### Biaxial strain in the (11-20) plane needed for ZnSiN2 (R3m) to reach a target volume per atom

At which biaxial strain in the (11-20) plane does the volume per atom of ZnSiN2 (R3m) come to 11.598 Å³, within 0.040 Å³? PBE calculations in CP2K 2026.2 were used to find out. Only the settings 0, +1.5, +3 and +4.5 % were available for runs.

The first run, at +3 %, gave 11.322 Å³. Because stretching a crystal usually gives it more volume, and because the value so far was too low, the search continued with +4.5 %. This run gave 11.588 Å³. That value lay within the tolerance, and the search was closed.